The question was at which biaxial strain in the (010) plane the density of YTaO4 (P2/c) reaches 7.68 g/cm³, within 0.02 g/cm³. I answered it with PET-OMAD-S calculations in UPET 0.3.1. For the setting itself, the options are limited to -1.2, 0, +1.2 and +2.4 %.

Starting at 0 %, the calculation gave 7.64 g/cm³.

With the current value too low, and given that stretching a crystal usually lowers its density, the sensible next step was -1.2 %. It produced 7.73 g/cm³.

Neither of the adjacent settings -1.2 % and 0 % gets within the tolerance, although 7.68 g/cm³ lies between what they give. The best of them is 0 %, with 7.64 g/cm³. By linear interpolation the target would be reached at about -0.5 %, which is not one of the available settings.